# Search over strain along [100] under uniaxial stress for the Fermi velocity of CuSnO2 (P4mm)

Search over strain along [100] under uniaxial stress for CuSnO2 (P4mm). Goal: Fermi velocity = 3.465 ×10⁵ m/s within 0.010 ×10⁵ m/s. Runs: PBE+D3(BJ), ABINIT. Runs are available only at -3, -2, -1 and 0 %.

First run at 0 % gives 3.432 ×10⁵ m/s.

Result of the first run is below the target. That run already sat at the limit of the range, so the search can only move one way. -1 % gives 3.492 ×10⁵ m/s.

No setting meets the tolerance. -1 % and 0 % are neighbouring settings and the target of 3.465 ×10⁵ m/s lies between their results, but neither is close enough. Closest: -1 %, at 3.492 ×10⁵ m/s. Linear interpolation between the two reaches the target at about -0.5 %.